We looked for a crystal among 8 crystals of three elements whose degree of spin polarisation near the Fermi level is 58.4 %, within 1.0 %, calculating one candidate at a time using rSCAN in VASP. Be aware that the structures were not relaxed with the same method. The relaxation was done earlier with LDA. We already know the mean atomic mass for all candidates, as shown below.

| candidate | mean atomic mass (u) |
|---|---|
| MnCrGa2 (Heusler) | 62 |
| MnGa2Co (Heusler) | 63 |
| FeHO2 (Pmn2_1) | 22 |
| TiTaO4 (P-4m2) | 49 |
| CoNi2Cu (Cmmm) | 60 |
| Fe2Co2Pt (I4mm) | 85 |
| Fe2Co2Ni (I4mm) | 58 |
| Fe2Co2Pd (I4mm) | 67 |

Earlier results for crystals of three elements show that those with a higher mean atomic mass mostly have a lower degree of spin polarisation near the Fermi level. This guides the choice of the next candidate.

Starting with CoNi2Cu, the calculated degree of spin polarisation near the Fermi level is 62.7 %. The result lies above the target. We therefore moved to a higher mean atomic mass and tried MnGa2Co (63 u), which gives 11.3 %. Too low, so we looked for a lower mean atomic mass. The choice is MnCrGa2, whose mean atomic mass is 62 u, and the result is 57.8 %. That matches the target of 58.4 %, and the search ends with this crystal.